### A search over biaxial strain in the (11-20) plane for a given band gap in SiO2 (P3_221)

We want to find the biaxial strain in the (11-20) plane at which SiO2 (P3_221) has a band gap of 5.829 eV, within 0.007 eV. The runs are done with PBE, using GPAW. For the structures themselves we relied on a previous relaxation with PBEsol. It is worth stating the constraint explicitly: the only settings available for runs are -1.5, -0.75, 0, +0.75 and +1.5 %.

Starting at 0 %, we find 5.916 eV. That is too high, and from one run we cannot tell which way to go. So we try -0.75 % as well, which gives 5.952 eV.

The straight line through the two most recent results crosses the target close to +1.81 %. So we run at +1.5 %, the nearest setting, and get 5.834 eV. With this the target of 5.829 eV is reached within the tolerance, and the search ends after three runs.